# ZnCdSeS (P3m1): finding the biaxial strain in the (0001) plane that gives the wanted density

To find the biaxial strain in the (0001) plane at which the density of ZnCdSeS (P3m1) comes to 5.20 g/cm³, give or take 0.01 g/cm³, I did a series of PBE+D3(BJ) runs in GPAW. I have -2.4, -1.2, 0, +1.2 and +2.4 % to choose from when setting up runs, and nothing in between.

At 0 % the result is 5.05 g/cm³.

The result so far is too low. Since stretching a crystal usually lowers its density, I moved to −2.4 %, which gives 5.20 g/cm³.

The target of 5.20 g/cm³ is met within the tolerance, and the search stops.